Among 14 crystals that contain selenium, one is to be found whose elastic constant C33 equals 67.0 GPa within a tolerance of 5.0 GPa. The candidates are calculated one after another, with PET-OMat-S in UPET.

The mean nearest-neighbour distance of each candidate is known from earlier calculations and is listed in the table below.

```
candidate            mean nearest-neighbour distance (Å)
Sc2Ni2SnSe (R3m)                                    2.56
Ge5Te3Se2 (R-3m)                                    2.92
K5CuSe3 (P-62m)                                     2.91
NbCu3Se4 (I-42m)                                    2.43
Sc2SeS (R-3m)                                       2.63
Zn2CdSeS2 (I-4m2)                                   2.43
Zn2Be2Te2SeS (P3m1)                                 2.40
Zn2HgTe2Se (I-4m2)                                  2.64
ZnPbTeSe (P3m1)                                     2.68
Zn2TeSe (P3m1)                                      2.54
CdPb4Te4Se (R3m)                                    3.16
Fe5CoSe6 (P-3m1)                                    2.54
NiSe (NiAs type)                                    2.50
Mg2Cd3SeS4 (R3m)                                    2.54
```

For crystals that contain selenium, earlier results indicate that the elastic constant C33 is mostly lower where the mean nearest-neighbour distance is larger. This trend is used in choosing the next candidate. The search is begun with Sc2Ni2SnSe, for which 173.5 GPa is obtained. This is too high, so a crystal with a larger mean nearest-neighbour distance is taken next: CdPb4Te4Se, whose mean nearest-neighbour distance is 3.16 Å. It gives 40.4 GPa. A value below the target calls for a crystal with a smaller mean nearest-neighbour distance. The choice falls on Ge5Te3Se2 (2.92 Å), which yields 68.3 GPa. This crystal is therefore the one sought, and the search is ended.